Sought: the pressure at which CaCdCo4O8 (F-43m) has a lattice parameter a of 8.406 Å, within 0.010 Å. Calculated with PBE in VASP 6.6.1. The settings open to calculation are 0, 5, 10 and 20 GPa, and no others.

The first run, at 0 GPa, gives 8.475 Å. The current value is too high. It is known that pressure usually shortens the lattice parameters. The next setting is therefore 5 GPa, giving 8.400 Å. That is close enough to the target, so the search stops here. Between the runs, 8.406 Å is reached at about 4.60 GPa by interpolation.